Among 16 crystals that contain yttrium, which has a formation energy of −0.5444 eV/atom, within 0.1000 eV/atom? To find out, we calculated the formation energy of one candidate at a time with PW91 in VASP. We list below the mean atomic mass of all candidates, which is known beforehand.

```
candidate          mean atomic mass (u)
LaYV2O8 (I-4m2)                   38.14
YScAl2N4 (C2)                     30.48
Y2Zn2AuPt (P4mm)                 116.77
LaYAl2O6 (P4/mmm)                 37.78
K2YAuCl6 (Fm-3m)                  57.68
YVO4 (I4_1/amd)                   33.97
YTaO4 (P-4m2)                     55.64
YAlGa2N4 (Pm)                     38.92
LaLu2YO6 (P4/mmm)                 67.38
YZnPt (I4mm)                     116.46
YRe2GeC (Cmcm)                   109.19
YAlAsP (Pmm2)                     55.45
LaYO3 (P3m1)                      55.16
YRe2SiC (Cmcm)                   100.28
YHSe (P-6m2)                      56.30
LaYSc2O6 (P4/mmm)                 41.37
```

The choice is guided by earlier results for crystals that contain yttrium: those with a higher mean atomic mass mostly also have a higher formation energy. For the first candidate, YAlAsP, the calculation yields a formation energy of −0.7183 eV/atom. The value lies below the target. A crystal with a higher mean atomic mass is therefore next: K2YAuCl6, whose mean atomic mass is 57.68 u. It gives −1.7058 eV/atom. The rule of thumb fails for K2YAuCl6, whose result lies further from the target. The mean atomic mass alone does not determine the outcome, so we proceed with further candidates. Since the result is too low, we moved to a higher mean atomic mass and calculated YRe2SiC (100.28 u), obtaining −0.4890 eV/atom. That matches the target of −0.5444 eV/atom, so this is the crystal sought, found after three runs.